Which of the films that contain phosphorus has the wanted ionisation energy

We seek, among 10 films that contain phosphorus, a crystal whose ionisation energy is 4.25 eV, to within 0.09 eV. Candidates are calculated one after another with HSE06@PBE in GPAW 26.7.0. The crystal structures had been relaxed beforehand with a different method, LDA.

For each candidate, the band gap is already known from previous calculations. The table below shows these values.

| candidate | crystal structure | film | band gap (eV) |
|---|---|---|---|
| ZnSnP2(110) | I-42d | 7.9 Å | 1.29 |
| Ga3AsP2(11-20) | P3m1 | 3.9 Å | 2.42 |
| NaSnP(11-20) | P6_3mc | 7.7 Å | 1.65 |
| B3PN2(100) | Imm2 | 8.3 Å | 2.72 |
| AlP(10-10) | wurtzite | 13.3 Å | 2.49 |
| B6AsP2N3(10-10) | P31m | 13.0 Å | 0.68 |
| GaAlP2(100) | P-4m2 | 17.3 Å | 1.79 |
| AlIn2As2P(010) | Cm | 8.2 Å | 1.93 |
| GaP(0001) | R-3m | 6.3 Å | 2.21 |
| Ba2PCl(11-20) | R-3m | 11.4 Å | 1.47 |

The choice is guided by a trend seen in earlier results for films that contain phosphorus. In these, the ionisation energy is mostly higher where the band gap is larger.

The search starts with Ga3AsP2(11-20). The result is 5.85 eV. The next candidate, ZnSnP2(110), has a smaller band gap of 1.29 eV, since the last result was too high. It gives 5.56 eV. Since the value is too high, the next candidate should have a smaller band gap. For B6AsP2N3(10-10) (0.68 eV), the result is 4.30 eV. This meets the target of 4.25 eV within the tolerance. The crystal sought has been found after three runs.